The question for SnGeSiC (Pmm2) is which pressure puts its mean nearest-neighbour distance at 2.05 Å, allowing 0.01 Å either way. We find out with rev-vdW-DF2 calculations in CP2K 2026.2. Calculations were possible only at 0, 4, 8, 12 and 16 GPa.

Our first run is at 0 GPa, and it comes out at 2.14 Å. The value so far is too high. Since pressure usually brings the atoms closer together, the next setting should lie on the side that corrects this, so we try 8 GPa, which gives 2.09 Å. From the last two runs, a linear estimate gives about 14.4 GPa. We take the nearest available setting, 16 GPa, and obtain 2.05 Å. With this result inside the tolerance, we can stop the search.